We look for the pressure that brings the volume per atom of SrSnO3 (Imma) to 13.134 Å³, with a tolerance of 0.040 Å³. Each run uses HSE06 in VASP. For this task, you pick your runs from 0, 2.5, 5, 7.5 and 10 GPa and from nothing else.

At 10 GPa, the first calculation yields 12.550 Å³.

So far the result is too low. We know that pressure lowers the volume per atom. This tells us which side to search, and the next run uses 7.5 GPa, which gives 12.706 Å³.

Drawing a straight line through the last two results puts the target near 0.6 GPa. The run at 0 GPa, the nearest setting, gives 13.248 Å³.

A straight line through the two latest points meets the target at roughly 1.6 GPa. At 2.5 GPa, the nearest setting, the result is 13.054 Å³.

The target of 13.134 Å³ lies between the results for 0 GPa and 2.5 GPa, which are neighbours among the available settings. Neither result falls within the tolerance, so the search ends without a match. The closest is 2.5 GPa with 13.054 Å³, and linear interpolation puts the target at about 1.5 GPa.